**Finding a crystal with a given minimum direct gap among crystals that contain germanium**

The question was which of 9 crystals that contain germanium had a minimum direct gap of 3.294 eV, within 0.080 eV. We calculated the minimum direct gap one candidate at a time, with PBE0@PBE in GPAW 26.7.0. The structures we used had already been relaxed with rev-vdW-DF2, a different method from the one used here. The table below gave the mean atomic mass of each candidate, known before the search started.

| candidate | mean atomic mass (u) |
|---|---|
| GeSn3O4 (P2_1) | 61.6 |
| CdGe2I6 (P-3m1) | 113.2 |
| Mg3GeO4 (Cm) | 26.2 |
| Ge8TeSe4S3 (Pm) | 70.0 |
| Mg2GeSnO4 (Cm) | 38.0 |
| Ge3Pb5O8 (Cm) | 86.4 |
| Y2Ge2Te5 (P-3m1) | 106.8 |
| PtGeO2 (P4mm) | 74.9 |
| MgGeO2 (Cmc2_1) | 32.2 |

We relied on a trend from earlier results for crystals that contain germanium: a higher mean atomic mass mostly came with a smaller minimum direct gap. Our first calculation was for Ge3Pb5O8 and gave a minimum direct gap of 2.482 eV. The value was too low. Next came GeSn3O4, a crystal with a lower mean atomic mass (61.6 u), and it gave 2.879 eV. Going by a straight line through the two latest results, we wanted a mean atomic mass near 35.7 u. That pointed to Mg2GeSnO4, with 38.0 u, which gave 3.948 eV. The search came up empty. What we had computed, together with the rule behind the search, put the wanted mean atomic mass between 38.0 u and 61.6 u. When we went through the candidates not yet tried, none of them had a mean atomic mass in that interval. Our closest result was 2.879 eV, for GeSn3O4.